The question was which of 14 crystals that contain selenium has a band gap of 1.40 eV, to within 0.09 eV. I calculated the band gap for one candidate at a time with PBE0@PBE in GPAW. For the geometries, I used structures that had been relaxed with PBE beforehand.

Here are the candidates with their mean atomic mass, which we already know:

```
candidate      structure  mean atomic mass (u)
ZnCdSe2            P-4m2                 83.93
ZnSn5Se5S             Pm                 90.49
Sn2PbTe2Se        P2_1/m                129.80
BaLi2SnSe4         I-42m                 73.23
ZnPbTeSe            P3m1                119.79
Zn2Pb4Te5Se           Pm                139.71
Mg3Zn2CdSe3S3         Cm                 54.10
NaLaSeO              R3m                 64.22
Cd2SeSO8              Pm                 38.65
In2TeSe           Pmn2_1                109.05
Cd2PbSe2S          P-3m1                103.67
Cd3HgSeS3           P3m1                 89.12
BaLi2SnSe4         P-42c                 73.23
Cd8Te3Se3S2           Pm                 98.94
```

Within crystals that contain selenium, earlier results point to a smaller band gap for those with a higher mean atomic mass in most cases, so I used that as a guide.

Mg3Zn2CdSe3S3 was calculated first and gave a band gap of 3.31 eV. Being above the target, this pointed towards a higher mean atomic mass, so I took Cd2PbSe2S next, with a mean atomic mass of 103.67 u, and got 1.36 eV. With 1.36 eV, Cd2PbSe2S is within range of 1.40 eV, which ended the search after two runs.